**Strain along [111] under uniaxial stress needed to reach a target uniaxial stress in Ba2ZrSnO6 (Fm-3m)**

Using rigid-ion Morse in LAMMPS, we determine at which strain along [111] under uniaxial stress the uniaxial stress of Ba2ZrSnO6 (Fm-3m) comes to -1.725 GPa, within 0.300 GPa. Keep in mind that runs exist only for -1.5, -0.75, +0.75 and +1.5 %, so the answer must be one of these settings.

The search starts at +1.5 %, and the value there is 3.380 GPa. The value so far is too high. Since more stretching needs more tensile stress, the next setting to try is -0.75 %, which gives -1.726 GPa. This is within the tolerance, so the search ends here.